We search 10 crystals that contain mercury for one with a mean nearest-neighbour distance of 2.463 Å, within 0.010 Å. Each candidate is calculated separately with PBE in GPAW. We already have the mean atomic mass for each crystal, listed below.

| candidate | mean atomic mass (u) |
|---|---|
| MgHgO2 (P3m1) | 64.22 |
| Zn4Hg4TeSe3S4 (P3m1) | 97.29 |
| CdCo2Hg (Heusler) | 107.72 |
| Hg4Te3Se (P-43m) | 158.02 |
| Cd2Hg2SeS3 (Amm2) | 100.14 |
| HgCdTe2 (P3m1) | 142.05 |
| ZnCdHg3Te4Se (Cm) | 136.89 |
| HgCdTe2 (P-6m2) | 142.05 |
| Ag2HgSiTe4 (I-42m) | 119.35 |
| HgS (wurtzite) | 116.33 |

For crystals that contain mercury, those with a higher mean atomic mass mostly have a larger mean nearest-neighbour distance. We use this to choose the next candidate. The search begins with HgCdTe2 (P3m1). The result is 2.866 Å. This is too high, so we pick a crystal with a lower mean atomic mass: Cd2Hg2SeS3, at 100.14 u. It gives 2.591 Å. Too high. Next is Zn4Hg4TeSe3S4, whose mean atomic mass is lower, at 97.29 u. The result is 2.458 Å. This is the crystal we wanted. We stop here.